For Zr2Ni (I4/mcm), we ask which biaxial strain in the (001) plane gives a strain normal to the plane of 1.49 %, with a tolerance of 0.30 %, and answer it with EAM runs in LAMMPS. Runs can be performed at -2.4, -1.2, +1.2 and +2.4 %, but not at any intermediate setting.

A first run at +2.4 % gives -2.73 %. The value we have is too low, and a crystal that is stretched in a plane usually gets thinner across it. This places the next run at +1.2 %, which returns -1.42 %. Drawing a straight line through the latest two points puts the target near -1.5 %. At -1.2 %, the closest setting, the result is 1.51 %. The target is met at -1.2 %, with 1.51 %, after three runs.